This memo reports a search for the biaxial strain in the (0001) plane at which Nb6Fe7 (R-3m) has a volume per atom of 13.854 Å³, to within 0.030 Å³. All runs use PBE in VASP. Runs are available only at -1, 0, +1 and +2 %.

At 0 %, the starting point, the result is 14.008 Å³. Current result: too high. It is known that stretching a crystal usually gives it more volume. That points to −1 %, which gives 13.839 Å³. The result meets the target (13.854 Å³) within tolerance. Search complete. Between the runs, interpolation puts exactly 13.854 Å³ at about −0.91 %.